**Finding the strain along [0001] under uniaxial stress that gives AlIn3AsP3 (P3m1) a prescribed minimum direct gap**

The minimum direct gap of AlIn3AsP3 (P3m1) is to be brought to 0.594 eV, with a tolerance of 0.010 eV, by varying the strain along [0001] under uniaxial stress. All values are obtained from PBEsol+D3 calculations in GPAW 26.7.0. The crystal structures had been relaxed with r2SCAN before these calculations were made. It is assumed that runs are possible at -0.75, 0, +0.75 and +1.5 % and at no other settings.

The search is begun at 0 %, where 0.525 eV is found. The value falls short of the target, but one run does not show which way to go. A further run at +1.5 % is made, and 0.378 eV is obtained. From a linear estimate based on the last two results, the target should be reached near -0.70 %. The run is therefore made at -0.75 %, the closest setting available, and 0.592 eV is obtained. This is within the tolerance, and the search is ended.